## Search among crystals that contain aluminium for a target Debye temperature

This search covers 11 crystals that contain aluminium. The target is a Debye temperature of 945 K, within 20 K, calculated with MACE-MPA-0 in MACE 0.3.16 for one candidate at a time. Each candidate's mean atomic mass is known beforehand and given in the table.

```
candidate,structure,mean atomic mass (u)
TaAlRu2,Heusler,102.5
AlGaPN,R3m,35.4
Al2Mo,P6/mmm,50.0
AlIn2SbAs2,I-4m2,88.0
Y2ScAlO6,R-3,34.6
Ti4Al3C6,P6_3/mmc,26.5
TiAlNiRh,P4mm,59.1
ScAl3N4,Pm-3m,22.7
Ti2AlGa,Cmmm,48.1
AlRu2W,Heusler,103.2
Al3InSbAs3,R3m,67.8
```

Within crystals that contain aluminium, earlier data show that crystals with a higher mean atomic mass mostly have a lower Debye temperature. This is used to direct the search. The first candidate is Al2Mo, whose Debye temperature comes out as 430 K. The result falls short of the target, so the search turns to a lower mean atomic mass. With ScAl3N4, whose mean atomic mass is 22.7 u, the value is 956 K. This lies within the tolerance of the target, and the crystal is the one looked for. The search ends after two runs.